Looking for the pressure that gives MnNiAsBr (P3m1) a mean nearest-neighbour distance of 2.4073 Å (within 0.0050 Å). Using PBEsol in VASP. Settings are limited to 0, 4, 8, 12 and 16 GPa. Other values cannot be run.

At 12 GPa the value is 2.3872 Å. So far the value is too low. We know that pressure usually brings the atoms closer together. That points to 4 GPa, which gives 2.4372 Å. From a straight line through the last two results: about 8.8 GPa. Nearest setting, 8 GPa, gives 2.4092 Å. This meets the target of 2.4073 Å. Done after three runs.